**Screening of films with (0001) faces that contain silicon for a target ionisation energy**

We searched 10 films with (0001) faces that contain silicon for a crystal whose ionisation energy equals 4.588 eV to within 0.100 eV, calculating one candidate at a time with PBE in Quantum ESPRESSO. The table below gives the band gap for each candidate, as obtained in previous calculations.

| candidate | crystal structure | film | band gap (eV) |
|---|---|---|---|
| Si3N4(0001) | – | 7 Å, N at the surface | 1.876 |
| SiO2(0001) | P3_221 | 5.5 Å | 3.423 |
| Si2SeO3(0001) | – | 7 Å, Se at the surface | 2.328 |
| Si15As2N18(0001) | – | 7 Å, As at the surface | 1.157 |
| Si(0001) | P6_3/mmc | 15.8 Å, H-capped | 0.671 |
| SiSn(0001) | P-6m2 | 7.0 Å, H-capped | 0.412 |
| MgSiO3(0001) | R-3 | 13.7 Å | 3.991 |
| Si15Sb2N18(0001) | – | 7 Å, Sb at the surface | 1.491 |
| Si2SO3(0001) | – | 7 Å, S at the surface | 2.813 |
| SiGe(0001) | R-3m | 6.5 Å, H-capped | 1.318 |

The choice was guided by earlier results for films with (0001) faces that contain silicon, in which a larger band gap mostly went with a higher ionisation energy.

A first calculation for SiO2(0001) yielded an ionisation energy of 8.277 eV. The result was too high, so a crystal with a smaller band gap was chosen next: SiSn(0001), with a band gap of 0.412 eV. It gave 4.563 eV. This matched the target of 4.588 eV within the tolerance, so this crystal was the one being looked for.